Out of 15 crystals of space group P2/m, we want the one with a Young's modulus of 300.72 GPa, within 10.00 GPa. Calculations use PET-OMAD-S in UPET 0.3.1 and treat one candidate at a time.

The volume per atom of every candidate is already known from previous calculations. The values are collected here:

```
candidate    volume per atom (Å³)
Zr2TiN3                    11.019
CsRbCd8As6                 26.962
HfPd2PtGe2                 15.873
YScAlGaN4                  11.260
Ag3RhSn4                   21.398
HfW3O8                     11.391
Sn3TeSe2                   27.947
ZrHf2In3C6                 13.006
HfTi7N8                     9.559
Ge3TeSe2                   22.945
ZrPd2PtGe2                 16.030
Ag3PdSn4                   21.722
Cu3AuGe4                   16.044
TiPd2PtGe2                 14.956
CuAu3Sn2Sb2                21.783
```

Among crystals of space group P2/m, a larger volume per atom has so far mostly gone with a lower Young's modulus. This guides the choice of the next candidate.

Starting with ZrPd2PtGe2, we find a Young's modulus of 64.42 GPa.

The result is below target, so Zr2TiN3, with a smaller volume per atom of 11.019 Å³, is next. It gives 343.66 GPa.

The linear estimate through the last two points is a volume per atom of about 11.790 Å³. We calculate HfW3O8, whose volume per atom of 11.391 Å³ is closest, and get 269.20 GPa.

As the value falls short of the target, the next candidate is chosen with a smaller volume per atom. This is YScAlGaN4 (11.260 Å³), which yields 299.11 GPa.

We have found the crystal we were looking for, after four runs.